For MoTeSe (P-6m2), we searched for the biaxial strain in the (0001) plane that brings the volume per atom to 22.44 Å³, allowing a deviation of 0.07 Å³, using rev-vdW-DF2 as implemented in VASP 6.6.1. Runs are available at -2, -1, 0, +1 and +2 % and at no other settings.

At 0 %, the starting point, the result is 22.81 Å³. The value so far is too high. Since stretching a crystal usually gives it more volume, the next run moved to −2 %, which gave 22.13 Å³. Following a straight line through the two most recent runs, we expect the target around −1.1 %. At −1 %, the nearest available setting, we obtain 22.47 Å³. That result lies within the tolerance, and no further runs were needed. The search took three runs in total.